Using VASP 6.6.1 with PBEsol, we search for the biaxial strain in the (001) plane at which the band gap of KNaMgF4 (I4mm) equals 6.19 eV within 0.01 eV. The set of available settings is limited to -3.6, -2.4, -1.2 and 0 %.

At -3.6 %, the first calculation gives 6.35 eV.

At the extreme setting the value is too high. With no setting further out to try, the search has to continue on the opposite side, and -1.2 % is the next candidate. Its result is 6.19 eV.

That is within the tolerance, so the search finishes after two runs.